Using UPET 0.3.1 with PET-OMAD-S, we calculate the minimum optical phonon frequency of 10 crystals of space group I-4m2 that contain phosphorus one at a time, until one reaches 53.6 cm⁻¹ within 1.0 cm⁻¹. Earlier calculations give the bulk modulus of each candidate, listed below.

| candidate | bulk modulus (GPa) |
|---|---|
| AlIn4P5 | 68 |
| GaIn2P3 | 69 |
| AlGa2P3 | 80 |
| Ga2InAsP2 | 68 |
| AlIn2As2P | 62 |
| AlGa4P5 | 79 |
| AlIn2Sb2P | 51 |
| In3SbP2 | 54 |
| Al3As2P | 72 |
| Ga3BiP2 | 62 |

Guiding the search is a trend seen earlier in crystals of space group I-4m2 that contain phosphorus, whose members with a higher bulk modulus mostly show a higher minimum optical phonon frequency.

Starting from AlGa4P5, the calculated minimum optical phonon frequency is 72.3 cm⁻¹. Above target, so we choose a lower bulk modulus. AlIn4P5 (68 GPa) gives 54.2 cm⁻¹. The search is therefore over: this crystal meets 53.6 cm⁻¹.